The question is at which biaxial strain in the (100) plane the strain normal to the plane of CoSO4 (Cmcm) reaches -0.7 %, within 0.1 %. I approached it with PBE calculations in Quantum ESPRESSO 7.5. No settings other than -2.4, -1.2, +1.2 and +2.4 % can be used for the runs.

At -2.4 %, the calculation gives 1.6 %. At this point the result is too high. It is known that a crystal that is stretched in a plane usually gets thinner across it, so the search moves to +1.2 %. This gives -0.7 %. That is close enough to the target of -0.7 %, and the search concludes after two runs.